The aim is to find the share of W replaced by Mo at which WO2 (P6_3/mmc) reaches a mean nearest-neighbour distance of 2.0459 Å, to within 0.0008 Å. We use PBE+D3(BJ) calculations, run in VASP 6.6.1. Calculations are only available at the following settings: 0, 25, 50, 75 and 100 %.

Our first run is at 100 % and gives 2.0353 Å. A first run at the outermost setting gave a value that was too low. The only way to go from there is toward the other end, so we tried 50 % next and got 2.0435 Å. From a straight line through the two latest points, the target should lie near 35 %. At 25 %, the nearest available setting, we get 2.0474 Å. This one does not resolve. The target, 2.0459 Å, falls between the results for the neighbouring settings 25 % and 50 %, and both are outside the tolerance. 25 % is the closer of the two, giving 2.0474 Å. A straight-line estimate places the target at about 35 %.